**Candidates among crystals that contain thallium for a required minimum direct gap**

The question is which of 8 crystals that contain thallium has a minimum direct gap of 4.2 eV, within 0.1 eV. Candidates were calculated one after another with TPSS using VASP. Prior to these calculations, the structures were relaxed with PBE.

Each candidate's mean atomic mass, known beforehand, is shown below.

```
candidate  structure  mean atomic mass (u)
TlSbTe2         R-3m                 145.3
ZnTl2Cl4        P2_1                  88.0
TlBiTe2         R-3m                 167.1
Tl5ICl4       P4/mmm                 129.1
LuTlTe2         R-3m                 158.6
ZnTl2I4         P2_1                 140.2
ZnTl2Br4        P2_1                 113.4
InTlBi2F8         Cm                  74.1
```

The selection was guided by earlier results for crystals that contain thallium, in which a higher mean atomic mass is mostly accompanied by a smaller minimum direct gap. The search was begun with ZnTl2I4, for which 3.2 eV was obtained. As the value fell short of the target, ZnTl2Br4, whose mean atomic mass is lower at 113.4 u, was calculated next and gave 3.7 eV. The two most recent results, joined by a straight line, point to a mean atomic mass of roughly 86.6 u. ZnTl2Cl4, with 88.0 u, is the nearest remaining candidate, and its calculation gave 4.2 eV. This crystal was therefore identified as the one sought, after three runs.